### Search over biaxial strain in the (0001) plane for a target density in AlIn2Sb2As (P3m1)

Calculations with r2SCAN in VASP 6.6.1 are used to find the biaxial strain in the (0001) plane at which the density of AlIn2Sb2As (P3m1) equals 5.041 g/cm³ to within 0.010 g/cm³. No settings other than -1.2, 0, +1.2 and +2.4 % can be run.

Run 1 at 0 %: 5.136 g/cm³.

Status: the value is too high. It is known that stretching a crystal usually lowers its density. Setting +1.2 % lies on the side this indicates, and its result is 5.048 g/cm³. The search ends here, since the result is close enough to the target. Total: two runs.